## Determination of the pressure at which ZrPbSeO2 (P4/mmm) attains a specified density

A value of the pressure is sought for which ZrPbSeO2 (P4/mmm) has a density of 7.238 g/cm³, within 0.040 g/cm³. The density is calculated with PBE using CP2K 2026.2. Runs are limited to the following settings: 0, 3, 6 and 12 GPa.

Starting at 0 GPa, the calculation yields 7.037 g/cm³. A value that is too low has been obtained up to this point. Given that pressure raises the density, the next run is made at 3 GPa. The result is 7.253 g/cm³. Agreement with the target within the tolerance is reached, and the search is closed, two runs having been made.